I looked for the biaxial strain in the (001) plane at which PtSi (Pnma) has a volume per atom of 14.49 Å³, allowing 0.03 Å³ either way, and used PBEsol in VASP for every run. Runs can be done at -4.5, -3, -1.5 and 0 % and at no other setting.

The first run, at 0 %, gave 14.89 Å³. The value so far is too high. Since stretching a crystal usually gives it more volume, I moved to -1.5 %, which gave 14.67 Å³. A linear estimate from the last two runs points to about -2.7 %. I used -3 %, the closest available setting, and it gave 14.47 Å³. Since this lies within the tolerance, no further runs were needed. The search took three runs in total.